## A screen of crystals of four elements for a chosen minimum direct gap

Among 10 crystals of four elements, we looked for one with a minimum direct gap of 3.439 eV, within 0.100 eV. The minimum direct gap was calculated with HSE06@PBE in GPAW, candidate by candidate. Before these calculations, the structures were relaxed with PBEsol. The mean atomic mass did not need calculating. It was known for all candidates, as follows.

| candidate | mean atomic mass (u) |
|---|---|
| AlGa2InAs4 (Pm) | 72.6 |
| NaLaCd4P4 (P2/m) | 73.5 |
| Al3InSbAs3 (Cm) | 67.8 |
| YGaInN3 (C2/m) | 52.6 |
| Cs2BrClO6 (Cm) | 47.7 |
| SrZr2SnO6 (Amm2) | 48.5 |
| MgZnTeSe (P3m1) | 74.1 |
| Al2In2S5O (C2) | 46.0 |
| Sr2CdTeO6 (C2/m) | 51.1 |
| MgAgPO4 (Cmcm) | 32.4 |

Earlier results for crystals of four elements showed a pattern. Those with a higher mean atomic mass mostly had a smaller minimum direct gap. This guided the choice.

MgZnTeSe was calculated first. The minimum direct gap was 2.537 eV. The value fell short, so we moved to a lower mean atomic mass. Al3InSbAs3, at 67.8 u, gave 1.551 eV. Al3InSbAs3 did not follow the rule. Its result moved away from the target. Mean atomic mass alone did not decide the outcome. We continued. Since the result lies below the target, we turn to a crystal with a lower mean atomic mass. This is Sr2CdTeO6, at 51.1 u, and it gives 3.377 eV. This was the crystal we were looking for. The search stopped.